# Screening crystals that contain lanthanum for a target formation energy

This search goes through 9 crystals that contain lanthanum, calculating the formation energy of each in turn with PBEsol in VASP, until one reaches -2.698 eV/atom within 0.100 eV/atom. Each candidate's mean atomic mass is known in advance and listed below.

| candidate | structure | mean atomic mass (u) |
|---|---|---|
| La2LuAlO6 | Pm | 57.6 |
| LaAlPbO4 | I4mm | 62.4 |
| LaSmNi2Rh2 | Imm2 | 102.1 |
| Ca2LaNbO6 | Pmm2 | 40.8 |
| LaLuGa2O6 | R32 | 54.9 |
| LaYTaNbO8 | P2 | 52.5 |
| LaAgSO | P4/nmm | 73.7 |
| La2Se2O | Pnma | 90.4 |
| LaRe2SiC | Cmcm | 110.3 |

For crystals that contain lanthanum, a higher mean atomic mass has mostly gone with a higher formation energy in earlier results. The choice is guided by that.

First up: LaAgSO, with a formation energy of -2.075 eV/atom. Above target, so the search moves to a lower mean atomic mass: La2LuAlO6 at 57.6 u gives -3.413 eV/atom. From the last two results, a straight line points to a mean atomic mass near 66.2 u. Running LaAlPbO4, at 62.4 u, gives -2.687 eV/atom. That matches the target of -2.698 eV/atom, so this is the crystal the search was looking for. Total: three runs.